For MgSiN2 (Pna2_1), the lattice parameter b should come to 6.3826 Å, within 0.0100 Å, and the task is to find the share of Mg replaced by Zn that does this. Calculations are made with PBE in Quantum ESPRESSO. The setup allows runs at 0, 25, 50, 75 and 100 %, with no settings in between or beyond these.

At 25 % the result is 6.4491 Å. The value is too high, but one point does not show the direction. I try 75 % next, which gives 6.3533 Å. A straight line through the last two runs reaches the target at about 60 %. The nearest available setting is 50 %, which gives 6.4010 Å. Result: no suitable setting. 50 % and 75 % are adjacent, and the target of 6.3826 Å falls between their values, though neither is within the tolerance. Of the two, 50 % is closer, giving 6.4010 Å. Linear interpolation suggests the target would be met at about 60 %.